Our question: among 8 crystals of space group Pa-3 that contain oxygen, which one has a band gap of 1.2 eV, to within 0.1 eV? Each candidate is calculated separately with PBE in FLEUR MaX-R8.1. The geometry of each crystal comes from an earlier relaxation with PBEsol, a separate method.

For every candidate, the mean atomic mass is already known. The table lists it.

```
candidate  mean atomic mass (u)
SnO2                      50.24
IrO2                      74.74
RuO2                      44.36
TiO2                      26.62
SiO2                      20.03
GeO2                      34.88
InHO2                     36.96
TlHO2                     59.35
```

Earlier results tell us something helpful about crystals of space group Pa-3 that contain oxygen: those with a higher mean atomic mass mostly have a smaller band gap. We let this guide the search.

1. Starting with RuO2, we get a band gap of 0.0 eV.
2. The result is below the target. Following the rule of thumb, we move to a lower mean atomic mass and choose TiO2 (26.62 u), which gives 1.5 eV.
3. From a linear estimate through the last two points, the target lay near a mean atomic mass of 30.17 u. The nearest candidate left was GeO2, with 34.88 u. Its result was 1.2 eV.

This crystal matches the target closely enough, and the search is complete.